Which of these 11 bismuth-doped crystals has a change in volume per atom of 2.17 %, within 0.10 %? The change in volume per atom is calculated with PET-OMAD-S in UPET 0.3.1, one candidate at a time.

Earlier calculations already give the distance to the site's neighbours for every candidate, as listed here.

\begin{tabular}{lrrr}
\hline
candidate & crystal structure & defect & mean distance to neighbours (Å) \\
\hline
ZnCdHg2Te4 & I-4 & Bi-doped, cell of 32 atoms & 3.019 \\
MgCu4Sn & F-43m & Bi-doped, cell of 24 atoms & 2.971 \\
WSiC2 & P6\_3mc & Bi-doped, cell of 32 atoms & 2.243 \\
MgSc2Se4 & I4\_1/amd & Bi-doped, cell of 28 atoms & 2.744 \\
SiGe & wurtzite & Bi-doped, cell of 36 atoms & 2.640 \\
La2SnS5 & Pbam & Bi-doped, cell of 32 atoms & 2.766 \\
Ti2TaNbRu4 & P4/mmm & Bi-doped, cell of 32 atoms & 2.787 \\
Cd3TeSe2 & P-3m1 & Bi-doped, cell of 24 atoms & 3.047 \\
Sn4Pb2Te3Se3 & P2/m & Bi-doped, cell of 24 atoms & 3.051 \\
Mg3Zn2O5 & I4/mmm & Bi-doped, cell of 50 atoms & 2.309 \\
Zr2Hf2N3 & R3m & Bi-doped, cell of 28 atoms & 2.468 \\
\hline
\end{tabular}

For bismuth-doped crystals, earlier results point to a simple pattern: the distance to the site's neighbours and the change in volume per atom tend to move in opposite directions. A larger distance to the site's neighbours mostly means a smaller change in volume per atom, and the choice follows from that. Starting with Bi-doped Zr2Hf2N3, the calculation gives 2.78 %. To bring the value down, a crystal with a larger distance to the site's neighbours is needed. Bi-doped SiGe, with a distance to the site's neighbours of 2.640 Å, gives 2.11 %. That matches 2.17 % within the tolerance, so this crystal is the one sought, found after two runs.